### Shear strain between [001] and [110] and the minimum direct gap of GaSb (zinc blende)

This search looked for the shear strain between [001] and [110] that brought the minimum direct gap of GaSb (zinc blende) to 0.80 eV, within 0.01 eV, using HSE06 calculations in VASP. Runs were possible only at 0, +1.2, +2.4 and +3.6 %.

The starting point was +3.6 %, where the value came out as 0.65 eV. Starting from an extreme setting gave a value that was too low. With every remaining setting on one side, +2.4 % was tried next, and the result was 0.70 eV. From the last two runs, a linear estimate placed the target near 0.0 %. The closest setting that could be used was 0 %, where the value was 0.80 eV. The target of 0.80 eV was reached at 0 %, with 0.80 eV, after three runs.

The runs described above are collected in the table below, in the order in which they were performed.

\begin{tabular}{lr}
\hline
strain (\%) & minimum direct gap (eV) \\
\hline
3.6 & 0.65 \\
2.4 & 0.70 \\
0 & 0.80 \\
\hline
\end{tabular}